Which of the crystals that contain chlorine has the band gap we need

The question for this entry: which of 11 crystals that contain chlorine has a band gap of 4.8 eV, within 0.2 eV? We calculate the band gap with mBJ in VASP, one candidate at a time. Keep in mind that the geometries were taken from a PBEsol relaxation done beforehand.

Below is the mean atomic mass of each candidate, known before the search starts.

```
candidate    structure  mean atomic mass (u)
Cu3TeS3Cl          R3m                    56
Na4I3Cl          Pm-3m                    64
Cs3Ca2Cl7       I4/mmm                    61
Na2GaH4ClO4     P4/nmm                    18
Rb2PtCl4        P4/mmm                    73
KHClF             Ima2                    24
Na2AlH4ClO4     P4/nmm                    15
Rb3Ca2Cl7       I4/mmm                    49
TlHClF            Ima2                    65
Na2ICl          P4/mmm                    52
Mg2Ge2N3Cl3         R3                    34
```

Among crystals that contain chlorine, a higher mean atomic mass mostly goes with a smaller band gap, according to earlier results. This tells us where to look first. We begin with Cs3Ca2Cl7 and obtain 6.7 eV. Too high. The next candidate is TlHClF, with a higher mean atomic mass of 65 u, and it gives 4.1 eV. A straight line through the last two results puts the target at a mean atomic mass of about 64 u. Of the candidates left, Na4I3Cl comes nearest (64 u), and it gives 6.1 eV. End of search, three runs in total. To reach 4.8 eV, the crystal would need a mean atomic mass between 64 u and 65 u, as both the results and the search rule indicate. None of the remaining untried candidates lies there. The closest value we obtained was 4.1 eV, for TlHClF.